To identify a crystal with a transverse speed of sound of 3.698 km/s (tolerance 0.050 km/s) among 12 crystals of space group P-3m1, SevenNet-0 calculations were run in SevenNet 0.13.0 for one candidate at a time. The mean atomic mass was already known for every candidate and is listed below.

| candidate | mean atomic mass (u) |
|---|---|
| Hf2PC | 100 |
| Sr3Hf2NbO9 | 57 |
| SnPb2Se3 | 128 |
| LaScAl2O6 | 33 |
| Hf2SN2 | 83 |
| La2NbCrGe6 | 86 |
| Ti4W2CN | 73 |
| Mg3Sb2 | 63 |
| KLiNb2Se4 | 68 |
| Ce2ZrS6 | 63 |
| Ca3SeO2 | 39 |
| BeAl2Ni3 | 40 |

Candidates were selected using the trend found earlier for crystals of space group P-3m1: a higher mean atomic mass mostly came with a lower transverse speed of sound. For La2NbCrGe6, the first crystal calculated, the result was 2.203 km/s. As the last result was too low, the search moved to a lower mean atomic mass and took Ca3SeO2 (39 u), giving 3.246 km/s. The value was below the target. A crystal with a lower mean atomic mass, LaScAl2O6 at 33 u, was calculated next and yielded 3.716 km/s. This crystal met the requirement, and the search ended after three runs.